# A search through crystals that contain phosphorus for a given band gap

Which of 11 crystals that contain phosphorus has a band gap of 1.761 eV, within 0.200 eV? To find out, the band gap is calculated with HSE06@PBE in GPAW, one candidate at a time. The structures themselves were not optimized in this step but had already been relaxed with PBEsol. The mean atomic mass of all candidates is already available and is shown below.

| candidate | structure | mean atomic mass (u) |
|---|---|---|
| LiGePO4 | I-4 | 25 |
| AlGaSbP | Pmm2 | 62 |
| Al3AsP2 | I-4m2 | 36 |
| AlGaPN | Cm | 35 |
| AlIn3AsP3 | Amm2 | 67 |
| Ba2LaPO6 | Fm-3m | 54 |
| TlPF6 | R-3m | 44 |
| BaIn2P2 | P6_3/mmc | 86 |
| Al4As3P | Amm2 | 45 |
| Al2AsP | Pmn2_1 | 40 |
| Al2Ga2As3P | Pm | 56 |

Past results for crystals that contain phosphorus suggest that a higher mean atomic mass mostly comes with a smaller band gap. The search leans on that tendency when picking candidates. To start with, TlPF6 is calculated and gives 7.099 eV. That is too high, so the next candidate should have a higher mean atomic mass: BaIn2P2, with 86 u. It gives 0.744 eV. The value lies below the target. A lower mean atomic mass is needed, and AlIn3AsP3, with 67 u, gives 1.675 eV. The result sits close enough to the target to settle the matter, and the search ends with this crystal after three runs.